# Searching crystals that contain silicon for a chosen density of states near the Fermi level

Among 9 crystals that contain silicon, we look for a density of states near the Fermi level of 0.52 states/eV per atom, within 0.02 states/eV per atom. Calculations with PBEsol in GPAW with local orbitals handle one candidate at a time. Before these calculations, the structures had already been relaxed with r2SCAN. Each candidate comes with a known mean atomic mass:

| candidate | mean atomic mass (u) |
|---|---|
| WMoSi3Ge (Amm2) | 72.78 |
| BaSi2 (CdI2 type) | 64.50 |
| Hf3Si2 (P4/mbm) | 118.33 |
| NaSr2SiBr (P4mm) | 61.24 |
| NaSr2SiCl (P4mm) | 52.35 |
| Si2GeSnC2 (P3m1) | 45.26 |
| SiSn (NiAs type) | 73.40 |
| Si3Bi (Im-3m) | 73.31 |
| ZrSiS4 (R-3m) | 41.26 |

In earlier results for crystals that contain silicon, those with a higher mean atomic mass mostly had a higher density of states near the Fermi level. This rule shapes which candidate comes next.

The first candidate is Si2GeSnC2. Its density of states near the Fermi level comes out at 0.14 states/eV per atom.

This is below the target. A candidate with a higher mean atomic mass should help, and SiSn has one, at 73.40 u. Its result is 0.51 states/eV per atom.

That makes this crystal the answer. It took two runs to find it.